# A crystal with a set minimum optical phonon frequency among crystals of space group R3

Candidates: 15 crystals of space group R3. Wanted: a minimum optical phonon frequency of 157 cm⁻¹, tolerance 4 cm⁻¹. The minimum optical phonon frequency is computed candidate by candidate with SevenNet-l3i5 in SevenNet 0.13.0.

Table of bulk moduli, one per candidate, from earlier calculations:

```
candidate   bulk modulus (GPa)
AlGaIn2Se6                  60
Sc2AlBiO6                  142
Ti3AlO6                    201
ZrZn2GeO6                  178
GaIn5N6                    132
Ti3InO6                    117
HfTiInCuO6                 127
In2CdGeO6                  146
Mg2GeSnS6                   67
AlBi3O6                     93
ScGa3O6                    183
ZnCdSn2O6                  130
HfTiMn2O6                  151
YAlGa2O6                   163
TiAl3O6                    223
```

Earlier results for crystals of space group R3 show a trend. Those with a higher bulk modulus mostly have a higher minimum optical phonon frequency. This guides the choice of the next candidate. The first candidate is ZrZn2GeO6. Its minimum optical phonon frequency comes out as 66 cm⁻¹. Too low. So the next pick has a higher bulk modulus. TiAl3O6, with 223 GPa, gives 233 cm⁻¹. Linear estimate: bulk modulus about 203 GPa. Closest left: Ti3AlO6, at 201 GPa. Value: 174 cm⁻¹. Drawing a straight line through the last two results gives a bulk modulus of about 195 GPa. ScGa3O6, at 183 GPa, is the nearest candidate left. Its result is 145 cm⁻¹. No crystal found. Expected bulk modulus: between 183 GPa and 201 GPa, going by the results and the rule used to guide the search. No candidate left to try lies in that interval. Best result was ScGa3O6, with 145 cm⁻¹.